Target: a transverse strain of −0.25 % ± 0.03 % for CsCu2Br3 (Cmcm). Runs with r2SCAN in VASP 6.6.1 vary the strain along [010] under uniaxial stress until the target is met. Runs are possible only at -1, -0.5, +0.5 and +1 %.

The first try uses −1 % and yields 0.27 %. With the value too high, the search turns to −0.5 %, because a crystal that is stretched in one direction usually shrinks across it. The run gives 0.14 %. By a straight line through the two latest runs, the target falls at about +1.00 %. The closest setting, +1 %, yields −0.24 %. The result is close enough to the target of −0.25 %. The search stops here.